Screening crystals that contain magnesium by longitudinal speed of sound

Target: a longitudinal speed of sound of 4.57 km/s, within 0.10 km/s. Candidates: 11 crystals that contain magnesium. I calculate them one by one with WC, in SIESTA. The mean atomic mass of each candidate is already known:

| candidate | structure | mean atomic mass (u) |
|---|---|---|
| MgGeAs2 | I-42d | 62 |
| MgCu2 | P6/mmm | 50 |
| CaMg2Bi2 | P-3m1 | 101 |
| Mg8Si3Ge | Pm-3m | 29 |
| CaMg2As2 | P-3m1 | 48 |
| MgSn3Se4 | Pm-3m | 87 |
| MgZnCd2O4 | P-4m2 | 47 |
| MgGeN2 | R3m | 31 |
| CaMg2N2 | P-3m1 | 23 |
| Mg2Si | antifluorite | 26 |
| CaMg2Sb2 | P-3m1 | 66 |

Earlier results for crystals that contain magnesium show that those with a higher mean atomic mass mostly have a lower longitudinal speed of sound. I use this to choose candidates.

I begin with MgCu2 and get a longitudinal speed of sound of 5.02 km/s.

The result is above the target, so the next pick has a higher mean atomic mass. That is MgGeAs2, with 62 u, and it gives 4.61 km/s.

The search ends with MgGeAs2: 4.61 km/s.